# A wanted volume per atom for NbN (rock salt) by adjusting the pressure

Calculations with PBEsol in VASP are used to find the pressure at which the volume per atom of NbN (rock salt) equals 10.40 Å³ within 0.01 Å³. Only the settings 0, 1.5, 3 and 4.5 GPa are available for calculation, and no values in between can be run.

First, 1.5 GPa: the run gives 10.44 Å³.

It is known that pressure lowers the volume per atom. Because the current value is too high, the next run used 3 GPa and obtained 10.40 Å³.

Since the result is within the tolerance, the search ends.